The aim is to find which of 13 crystals of space group P3m1 has an elastic constant C33 of 199.87 GPa, to within 10.00 GPa. The elastic constant C33 is calculated with r2SCAN in the unnamed code, one candidate at a time.

The following table lists the volume per atom of the candidates, drawn from calculations carried out earlier.

```
candidate   volume per atom (Å³)
Al3PN2                      13.3
SiGe7                       22.4
CdHg2Te2Se                  33.3
Al2CuRh                     14.0
GaAlP2                      20.4
Zn4TeSe3                    24.2
ZrWN                        13.9
Si2Ge3Sn                    23.7
Cd4SeS3                     26.2
TaNbGe                      18.2
ZnCd5Se3S3                  26.0
Cd2HgSe2S                   27.9
MgZn3O4                     11.8
```

Among crystals of space group P3m1, a larger volume per atom has mostly gone with a lower elastic constant C33 in earlier results, and the choice of candidates is guided by this.

First, Si2Ge3Sn is calculated, giving an elastic constant C33 of 161.49 GPa.

That falls short, so the next candidate is SiGe7, with a smaller volume per atom of 22.4 Å³. The calculation gives 176.16 GPa.

A linear estimate from the last two results places the target at a volume per atom of about 20.3 Å³. The nearest remaining candidate is GaAlP2, at 20.4 Å³, which yields 193.53 GPa.

Being within the tolerance, this crystal satisfies the search, and no further candidates are examined.